**Screening crystals that contain aluminium for a target Debye temperature**

The search covers 10 crystals that contain aluminium, with the goal of a Debye temperature of 422.30 K within 10.00 K. One candidate at a time is calculated with MACE-MPA-0, run in MACE. For all candidates, the mean atomic mass is known in advance, as shown below.

```
candidate	mean atomic mass (u)
Al5As4P (R3m)	46.6
BaTiAl2O6 (R-3)	33.5
AlGa2As3 (Cc)	65.2
Al8Cu3Ru (C222)	42.3
Al2In2Sb2PN (P3m1)	71.5
AlGaMo6 (Pm-3)	84.1
AlGaInAs3 (Cm)	72.7
ZnAlNO (Pca2_1)	30.6
MnAlCoSi (F-43m)	42.2
AlCoNO (Pmc2_1)	29.0
```

Among crystals that contain aluminium, a higher mean atomic mass has mostly gone together with a lower Debye temperature in earlier results, and the search uses this as a guide.

The search starts with AlGaInAs3. Its calculated Debye temperature is 267.74 K. To raise the value toward the target, we move to a lower mean atomic mass with Al5As4P, whose mean atomic mass is 46.6 u. Its result is 386.34 K. A straight line through the last two results puts the target at a mean atomic mass of about 38.7 u. Of the crystals left, MnAlCoSi comes nearest (42.2 u), and it gives 579.54 K. A straight line through the last two results puts the target at a mean atomic mass of about 45.8 u. Of the candidates left, Al8Cu3Ru (42.3 u) comes nearest, and it gave 419.58 K. This is the crystal the search was looking for, so no further candidates need to be checked.